We searched for the biaxial strain in the (100) plane that brings the band gap of AlGaIn2N4 (Cm) to 0.879 eV within 0.008 eV, calculating each setting with PBEsol in SIESTA 5.4.2. The available runs are restricted to -1, -0.5, 0, +0.5 and +1 %, and intermediate settings were not computed.

We started at 0 %, which gives 0.927 eV. Since the value is too high and one run cannot tell which way to go, we checked +0.5 % as well and found 0.884 eV. That is close enough to the target, 0.879 eV, and the search stops here after two runs.